Among 8 crystals of space group C2/m that contain antimony, we look for one whose maximum zone-centre phonon frequency without LO shift equals 210.7 cm⁻¹, within 5.0 cm⁻¹, calculating one candidate after another with PET-OMat-S in UPET 0.3.1.

For each candidate, earlier calculations supply the bulk modulus, shown in the table that follows.

```
candidate   bulk modulus (GPa)
Ru3OsSb8                   118
MnCoSb6                     62
MnSb4                       37
Na2BiSbTe4                  27
Tl2BiSbTe4                  27
Ga2Ru3Sb2                  101
Zr2Si3Sb                   108
GeBiSbTe4                   31
```

The search draws on earlier results for crystals of space group C2/m that contain antimony, which show that a higher bulk modulus mostly comes with a higher maximum zone-centre phonon frequency without LO shift.

We start with MnSb4, which gives 250.3 cm⁻¹. This is too high, so the next candidate has a lower bulk modulus: Tl2BiSbTe4, at 27 GPa. It gives 121.9 cm⁻¹. We next calculate GeBiSbTe4, whose bulk modulus of 31 GPa lies nearest to the estimate of about 34 GPa from a straight line through the last two results. It gives 168.2 cm⁻¹. After three runs, the search stops without a crystal that meets the target of 210.7 cm⁻¹. The trend in the results and the guiding rule point to bulk modulus between 31 GPa and 37 GPa. No remaining candidate lies in that interval. MnSb4 comes closest, with 250.3 cm⁻¹.